Among 10 crystals that contain zinc, we looked for a minimum direct gap of 1.178 eV, within 0.100 eV. The minimum direct gap was computed with optB88-vdW in SIESTA 5.4.2 for one candidate at a time. Earlier calculations provide the volume per atom for all candidates. The table lists them.

```
candidate,structure,volume per atom (Å³)
ZnGaS2Cl,P2/m,20.99
ZnBeSe2,P3m1,20.47
Mg3ZnO4,P4/mmm,9.75
ZnSe,R3m,23.30
ZnSe,wurtzite,24.14
ZnIn4CdO8,F-43m,13.98
MgZnHF3,Cmcm,10.95
MgZn3O4,P3m1,12.21
Zn3SeS2,P3m1,21.53
Mg2Zn3O5,Imm2,12.24
```

For crystals that contain zinc, earlier results show that the minimum direct gap is mostly smaller where the volume per atom is larger. The search made use of this.

The first candidate is MgZnHF3. Its minimum direct gap is 5.556 eV. To lower the result, we chose ZnSe (wurtzite), whose volume per atom is larger (24.14 Å³). This gives 1.173 eV. The result is within the tolerance, so the search ends with this crystal after two runs.